For AlGa3P4 (Amm2), the in-plane stress depends on biaxial strain in the (001) plane. The aim is a value of −1.1 GPa, within 0.2 GPa. The calculations are done with PET-OMAD-S in UPET. The settings at which a calculation may be performed are restricted to -2, -1, +1 and +2 %.

A first calculation at −2 % gives −2.5 GPa. So far the result was too low. It is known that more stretching needs more tensile stress. That pointed to +1 % as the next setting. The run gave 1.2 GPa. A linear estimate puts the target near −0.9 %. The nearest setting available is −1 %. There the result is −1.2 GPa. The target is −1.1 GPa, and this is within the tolerance. We stop here.